Question: which of 14 crystals of space group Pnnm reaches a maximum zone-centre phonon frequency without LO shift of 460.2 cm⁻¹, within 20.0 cm⁻¹? I compute candidates one by one using PBE in VASP. I start from the volumes per atom of the candidates, which earlier calculations provide:

| candidate | volume per atom (Å³) |
|---|---|
| OsSb2 | 22.0 |
| RuSb2 | 21.8 |
| InS | 26.1 |
| FeS2 | 13.6 |
| CaCl2 | 29.1 |
| WMoN2 | 10.2 |
| RuP2 | 14.7 |
| Al2O3 | 13.8 |
| OsP2 | 15.0 |
| NiPb2 | 24.4 |
| PtO2 | 11.1 |
| RuAs2 | 17.2 |
| FeTe2 | 21.3 |
| FeSe2 | 16.7 |

Among crystals of space group Pnnm, a larger volume per atom has mostly gone with a lower maximum zone-centre phonon frequency without LO shift in earlier results. This guides which candidate I try next.

Starting with CaCl2, I obtain 240.0 cm⁻¹. The result is below the target. Next is NiPb2, whose volume per atom is smaller at 24.4 Å³. It gives 187.3 cm⁻¹. Against the rule of thumb, NiPb2 moved the value away from the target. The volume per atom does not decide everything. Since the value falls short, I move to a smaller volume per atom and choose RuAs2 (17.2 Å³). The result is 293.0 cm⁻¹. Since the value falls short, I move to a smaller volume per atom and choose FeS2 (13.6 Å³). The result is 454.4 cm⁻¹. This is the crystal I was looking for, so the search ends here.